### Finding the thickness of a film with (10-10) faces that gives AlCu (R-3m) the wanted work function

I want to find the thickness of a film with (10-10) faces at which AlCu (R-3m) has a work function of 4.44 eV, to within 0.01 eV. The runs use PBE in VASP 6.6.1. Runs are possible only at the following settings: 4, 4.8, 5.6 and 6.4 Å.

The run at 5.6 Å comes out at 4.37 eV.

Too low so far. Since a single run gives no direction, a second one follows at 4 Å, with 4.44 eV. The target of 4.44 eV is now met within the tolerance, so the search ends after two runs.